## A chosen formation energy for TaMoTe4 (single layer), reached by varying the share of Te replaced by Se

The question is at what share of Te replaced by Se the formation energy of TaMoTe4 (single layer) equals -0.6180 eV/atom, give or take 0.0200 eV/atom. Each run is a PBEsol calculation in GPAW. Keep in mind that runs are restricted to 0, 25, 50, 75 and 100 %.

We start at 25 % and get -0.3764 eV/atom.

That is too high. One run alone does not tell which way to go, so the next is at 75 %. It gives -0.6304 eV/atom.

That is within the tolerance, so the search stops here.

By interpolation between the runs, the exact target of -0.6180 eV/atom would lie at about 72.6 %.